The density of Ir5Sn7 (I4mm) as the strain along [001] under uniaxial stress is varied

In this exercise we ask at which strain along [001] under uniaxial stress the density of Ir5Sn7 (I4mm) reaches 12.173 g/cm³, within 0.010 g/cm³. We answer the question with PBE calculations in VASP 6.6.1. The set of possible settings is fixed: runs can be made at -1.5, 0, +1.5 and +3 %, but not at any other value.

The first calculation, at +3 %, yields 11.905 g/cm³. Since the value is too low and stretching a crystal usually lowers its density, there is no need to test settings on the other side. The next run, at +1.5 %, produces 12.002 g/cm³. A linear estimate from the last two runs puts the target at roughly -1.1 %. The nearest setting available is -1.5 %, which gives 12.173 g/cm³. The result is within the accepted tolerance, so we can stop.